For NiPdGe2 (P2_1/m), we look for the biaxial strain in the (010) plane at which the density comes to 8.979 g/cm³, allowing 0.010 g/cm³ either way. We use PBEsol in Quantum ESPRESSO for each calculation. One practical point before we go on: calculations can be done only at -3, -1.5, 0, +1.5 and +3 %.

At 0 %, the first calculation gives 8.893 g/cm³.

The value so far is too low. Since stretching a crystal usually lowers its density, the next run uses -3 %, and it gives 9.060 g/cm³.

A straight line through the last two runs reaches the target at about -1.5 %. The nearest setting available is -1.5 %, and it gives 8.973 g/cm³.

This falls within the tolerance, so the search is finished.